Looking through crystals of space group P-4m2 for a given Debye temperature

This entry searches 9 crystals of space group P-4m2 for one with a Debye temperature of 467 K, allowing 10 K. I calculate candidates in turn with SevenNet-l3i5, using SevenNet. For each candidate, the table below lists the volume per atom from earlier calculations.

| candidate | volume per atom (Å³) |
|---|---|
| TiFeNi3Pd3 | 13.23 |
| In3AuP2Te2 | 30.34 |
| MgHgS2 | 25.05 |
| InAlN2 | 13.10 |
| Sc3AgAs2Se2 | 28.72 |
| SiGe2Pb | 27.03 |
| Li3Mg2In2Ni | 17.47 |
| MnBeSe2 | 21.71 |
| AlGaIn2Sb4 | 33.15 |

Among crystals of space group P-4m2, the volume per atom and the Debye temperature have mostly moved in opposite directions in earlier results: where the volume per atom is larger, the Debye temperature is usually lower. The search uses this as a guide.

The calculation for SiGe2Pb, the first candidate, gives 205 K.

The value falls short, so I move to InAlN2, where the volume per atom is smaller (13.10 Å³). It gives 530 K.

A linear estimate from the last two results gives a volume per atom of about 15.80 Å³. The closest remaining candidate is Li3Mg2In2Ni (17.47 Å³). Its result is 256 K.

The last two results, on a straight line, call for a volume per atom near 14.10 Å³. TiFeNi3Pd3 comes closest with 13.23 Å³ and gives 359 K.

Summary after four runs: the search found no crystal. With 467 K as the target, the search rule and the results in hand place the wanted volume per atom between 13.10 Å³ and 13.23 Å³, and no remaining candidate has a value there. The closest result was 530 K, for InAlN2.